Which of 8 crystals of space group R-3m has a density of 9.981 g/cm³, within 0.200 g/cm³? Each candidate is calculated in turn. The calculations use HSE06 in the unnamed plane-wave code. Known values of the mean atomic mass for the candidates are these.

```
candidate  mean atomic mass (u)
Pt4GeS5                   101.3
NbAuN2                     79.5
Hf3N2                     112.7
SnPb6S7                   113.3
Sn2Pb3Se5                 125.4
VSnO2                      50.4
CaReF6                     42.5
CoNiO2                     37.4
```

Earlier results cover crystals of space group R-3m. In them, a higher density usually accompanies a higher mean atomic mass. That trend guides which candidate comes next.

1. A first calculation for VSnO2 gives 6.169 g/cm³.
2. The result is too low. Next comes Pt4GeS5, with a higher mean atomic mass of 101.3 u. Its value is 10.528 g/cm³.
3. That is too high. The next candidate has a lower mean atomic mass. It is NbAuN2, with a mean atomic mass of 79.5 u. It gives 9.969 g/cm³.

It matches the target of 9.981 g/cm³. The search stops after three runs.